The question is at which biaxial strain in the (110) plane the density of VAlFe2 (Heusler) reaches 7.167 g/cm³, within 0.020 g/cm³. Calculations with WC in SIESTA 5.4.2 answer it. Calculations are available only at -2, -1, 0, +1 and +2 %, so the answer must be chosen from these settings.

Starting at 0 % gives 6.964 g/cm³. The value so far is too low. Since stretching a crystal usually lowers its density, the next run uses -1 %, which gives 7.058 g/cm³. The last two points, joined by a straight line, meet the target at roughly -2.2 %. The closest available setting is -2 %, with a result of 7.163 g/cm³. The target of 7.167 g/cm³ is thereby reached within the tolerance, after three runs in total.